A target maximum zone-centre phonon frequency without LO shift among crystals of three elements

The search covers 12 crystals of three elements for a maximum zone-centre phonon frequency without LO shift of 932 cm⁻¹, within 30 cm⁻¹. Each candidate is run separately with LDA in SIESTA 5.4.2.

Each candidate's mean nearest-neighbour distance, taken from earlier calculations:

```
candidate,structure,mean nearest-neighbour distance (Å)
GePbAs2,I-42d,2.571
NaLi2Pb,Heusler,2.958
ZrSiC2,P6_3mc,1.947
BSbAs2,P-3m1,2.314
Cd4HgSe5,Imm2,2.596
ZnGaAu,half-Heusler,2.590
CdZnS2,R3m,2.359
SnSiO4,P321,1.748
ScBN2,P-6m2,1.831
TlBiSe2,R-3m,3.010
MgZnSe2,P-6m2,2.514
TaNbGe2,P4/mmm,2.587
```

Since a larger mean nearest-neighbour distance has mostly meant a lower maximum zone-centre phonon frequency without LO shift for crystals of three elements in earlier results, the next candidate is picked by its mean nearest-neighbour distance.

The first candidate, NaLi2Pb, gives 301 cm⁻¹. To go up, the next choice is BSbAs2, whose mean nearest-neighbour distance of 2.314 Å is smaller. It gives 815 cm⁻¹. Since the result falls short of the target, the next candidate is chosen with a smaller mean nearest-neighbour distance. This is ZrSiC2, with a mean nearest-neighbour distance of 1.947 Å, and its calculation yields 820 cm⁻¹. The result is too low. Next comes ScBN2, whose mean nearest-neighbour distance is smaller (1.831 Å). It gives 946 cm⁻¹. That matches the target of 932 cm⁻¹, so this is the crystal sought, found after four runs.